## Tuning the band gap of SiO2 (P3_221) by biaxial strain in the (0001) plane

The question is which biaxial strain in the (0001) plane brings the band gap of SiO2 (P3_221) to 5.580 eV, within 0.010 eV. Each run uses PBE in VASP 6.6.1. Available settings for runs: -2, -1, 0, +1 and +2 %, and none in between.

At 0 %, the result is 5.671 eV. Too high so far. With a single run the direction is unknown, so -1 % is tried next: 5.719 eV. A linear estimate from the last two runs puts the target near +1.9 %. The closest setting, +2 %, yields 5.552 eV. The results at 0 % and +2 % bracket the target. At +1 %, between them, the result is 5.617 eV. The target of 5.580 eV lies between the results for +1 % and +2 %, the two neighbouring settings, and is matched by neither within tolerance, so no setting is found. +2 % is closest, with 5.552 eV. A linear estimate between them gives about +1.6 %.